The target is a formation energy of -1.5023 eV/atom, with a tolerance of 0.0400 eV/atom. We compute candidates from 11 crystals that contain oxygen one after the other, using PBE+D3(BJ) in GPAW. We start from the mean atomic mass, which is known for all candidates:

```
candidate         mean atomic mass (u)
AuBiO2 (P3m1)                    109.5
Sb3As5O12 (P1)                    46.6
ZnSnO2 (I4mm)                     54.0
MgZnO2 (P3m1)                     30.4
Bi4TeSe4O (Cm)                   129.5
PbO (Pbcm)                       111.6
CdSn3O4 (Amm2)                    66.6
Sn2CO2 (I-4m2)                    56.3
AlCuSeO (Pmm2)                    46.4
CuSnO2 (Pm)                       53.6
Sb2Se2O (P4/nmm)                  83.5
```

Earlier results indicate that, among crystals that contain oxygen, the formation energy is mostly higher when the mean atomic mass is higher. We let this guide the search.

1. We start with Bi4TeSe4O. The calculation gives -0.4311 eV/atom.
2. Since the result is too high, we go to a lower mean atomic mass: Sn2CO2, at 56.3 u, gives -0.4846 eV/atom.
3. This is too high, so we take a crystal with a lower mean atomic mass next: AlCuSeO, whose mean atomic mass is 46.4 u. It gives -0.7033 eV/atom.
4. To lower the result, we pick MgZnO2, whose mean atomic mass is lower at 30.4 u. The calculation gives -2.0627 eV/atom.

After four runs, we stop the search. Judging from the results and the rule that guides the search, the wanted crystal has a mean atomic mass between 30.4 u and 46.4 u. No remaining candidate has a mean atomic mass in this interval. Of the computed crystals, MgZnO2 comes closest, with -2.0627 eV/atom.